My question here is simple: what strain along [010] under uniaxial stress brings the uniaxial stress of AlGa2InS6 (Cm) to -1.68 GPa, give or take 0.20 GPa? To find out, I ran PET-OMat-S calculations in UPET 0.3.1. I could only run the calculations at -1.5, -0.75, +0.75 and +1.5 %, so the answer has to come from those settings.

At +1.5 %, the result is 1.51 GPa. So far the value was too high. It is well established that more stretching needs more tensile stress, so the next setting to try was +0.75 %, and it gave 0.77 GPa. A straight line through the last two runs reaches the target at about -1.73 %. The nearest setting available is -1.5 %, and it gives -1.60 GPa. Since this is within the tolerance, there was no need for another run.